**Screening crystals that contain germanium for a given density of states near the Fermi level**

The task is to find, among 10 crystals that contain germanium, one with a density of states near the Fermi level within 0.010 states/eV per atom of 0.461 states/eV per atom. Each candidate requires a separate r2SCAN+rVV10 calculation in the unnamed code. Structures: relaxed with rVV10 prior to these calculations.

The mean atomic mass of each candidate is already known and is listed below.

| candidate | mean atomic mass (u) |
|---|---|
| Ge2Pb2Te3Se3 (Cm) | 117.94 |
| Ge2Sn3 (R-3m) | 100.28 |
| CuGeO2 (P4/nmm) | 42.04 |
| Si3Ge2 (R-3m) | 45.90 |
| Ga3Ge2 (R-3m) | 70.89 |
| In3Ge2 (R-3m) | 97.94 |
| CuGeSe2 (P4mm) | 73.53 |
| GeSn2C2 (R3m) | 66.81 |
| GePb2C2 (R3m) | 102.21 |
| Si2GeC2 (R3m) | 30.56 |

In earlier results for crystals that contain germanium, the density of states near the Fermi level mostly rises with the mean atomic mass: a higher mean atomic mass goes with a higher density of states near the Fermi level. The candidates are chosen accordingly. Ge2Sn3 is calculated first. Its density of states near the Fermi level is 0.510 states/eV per atom. The value is above the target, which calls for a lower mean atomic mass. In3Ge2, at 97.94 u, gives 0.467 states/eV per atom. With this result the crystal matches the target of 0.461 states/eV per atom within the tolerance, and the search stops.